Finding the biaxial strain in the (0001) plane that gives CaBe2CS (P3m1) a target band gap

The task is to find the biaxial strain in the (0001) plane at which the band gap of CaBe2CS (P3m1) reaches 2.91 eV, within 0.01 eV. Each run is a PBE0@PBE calculation in GPAW. These calculations start from structures relaxed with another method, PBE. Only the settings 0, +1.2, +2.4 and +3.6 % are supported for runs.

A first calculation at +1.2 % gives 2.87 eV. With one result too low and no direction known, the next run goes to 0 %. It gives 2.83 eV. A straight line through the last two runs reaches the target at about +2.4 %. The nearest available setting is +2.4 %, which gives 2.91 eV. This is within the tolerance of the target, and the search ends after three runs.

For reference, the runs described above appear below in the order of execution.

| strain (%) | band gap (eV) |
|---|---|
| 1.2 | 2.87 |
| 0 | 2.83 |
| 2.4 | 2.91 |